The defect formation energy of oxygen vacancies: a screening study

Which of 8 oxygen vacancies has a defect formation energy of 4.4 eV, within 0.1 eV? We calculate the defect formation energy with r2SCAN+D3(BJ) in VASP 6.6.1, one candidate at a time. For each candidate, the outward shift of the neighbours is available from earlier calculations:

| candidate | crystal structure | defect | mean outward shift of neighbours (Å) |
|---|---|---|---|
| ZrO2 | CdI2 type | O vacancy, cell of 26 atoms | 0.0 |
| BiClO | P4/nmm | O vacancy, cell of 23 atoms | 0.0 |
| BiC2O3 | C2/m | O vacancy (1-fold site), cell of 35 atoms | −0.3 |
| Al2CdSnO6 | P-3m1 | O vacancy (next to 3 Al), cell of 29 atoms | 0.0 |
| MgSn3O4 | I4mm | O vacancy, cell of 31 atoms | 0.0 |
| SbOF | Pnma | O vacancy, cell of 23 atoms | −0.1 |
| CdSn5O6 | Pmm2 | O vacancy (site 4 of 4), cell of 23 atoms | −0.1 |
| HfO2 | CdI2 type | O vacancy, cell of 26 atoms | 0.0 |

We can use a trend from earlier results for oxygen vacancies: those with a larger outward shift of the neighbours mostly show a higher defect formation energy. The first candidate is the O vacancy in Al2CdSnO6, and its defect formation energy comes out as 7.0 eV. The value is too high. The O vacancy in SbOF, whose outward shift of the neighbours is smaller at −0.1 Å, comes next and gives 4.3 eV. The result is within the tolerance, so this is the crystal we were looking for.